Candidates: 13 carbon vacancies. Wanted: a defect formation energy of 1.549 eV, allowing 0.100 eV. Each is calculated in turn with PBEsol in Quantum ESPRESSO. The candidates and their maximum shifts of a host atom, known from earlier runs:

| candidate | crystal structure | defect | max. shift of a host atom (Å) |
|---|---|---|---|
| Zr2AlC | P6_3/mmc | C vacancy, cell of 31 atoms | 0.063 |
| Zr3HfC3N | R3m | C vacancy (site 2 of 3), cell of 31 atoms | 0.071 |
| TaNbC2 | P-6m2 | C vacancy (next to 3 Nb and 2 Ta), cell of 31 atoms | 0.116 |
| HfTiCN | R3m | C vacancy (next to 6 Ti), cell of 31 atoms | 0.119 |
| ZrTa4C5 | I4/m | C vacancy (next to 4 Ta and 2 Zr), cell of 29 atoms | 0.123 |
| V2C | CdI2 type | C vacancy, cell of 26 atoms | 0.068 |
| Si7C | P-4m2 | C vacancy, cell of 31 atoms | 0.359 |
| V4C3N | Pm-3m | C vacancy, cell of 31 atoms | 0.123 |
| Hf2Ta3C5 | C2/m | C vacancy (next to 3 Hf and 3 Ta), cell of 29 atoms | 0.101 |
| GeC3 | P-4m2 | C vacancy (next to 2 C), cell of 31 atoms | 0.330 |
| Zr2SeC | R-3m | C vacancy, cell of 27 atoms | 0.061 |
| Ti2CN | Amm2 | C vacancy (site 2 of 3), cell of 23 atoms | 0.094 |
| ZrHfC2 | R-3m | C vacancy (next to 6 Zr), cell of 31 atoms | 0.070 |

Within carbon vacancies, earlier results suggest that a larger maximum shift of a host atom mostly means a lower defect formation energy. Candidates picked with that in mind.

For the C vacancy in ZrTa4C5, taken first, the calculated defect formation energy is 0.610 eV. Result below target. Next candidate the C vacancy in Zr2SeC, whose maximum shift of a host atom of 0.061 Å is smaller. It gives 3.187 eV. Linear estimate from the last two results: target near a maximum shift of a host atom of 0.100 Å. Closest remaining candidate is the C vacancy in Hf2Ta3C5 (0.101 Å). Result: 0.918 eV. The last two results, joined by a straight line, meet the target at a maximum shift of a host atom of about 0.090 Å. Of the remaining crystals, the C vacancy in Ti2CN (0.094 Å) is closest. It gives 0.784 eV. The C vacancy in Ti2CN breaks the rule of thumb, moving away from the target. So the maximum shift of a host atom does not settle the matter by itself. Carrying on. Since the last result is too low, tried the C vacancy in Zr2AlC (a smaller maximum shift of a host atom, 0.063 Å) and got 2.968 eV. From a linear estimate the target should lie at a maximum shift of a host atom of about 0.083 Å. The nearest candidate still untried is the C vacancy in Zr3HfC3N, at 0.071 Å, which gives 1.522 eV. Search finished with the C vacancy in Zr3HfC3N, at 1.522 eV, after six runs.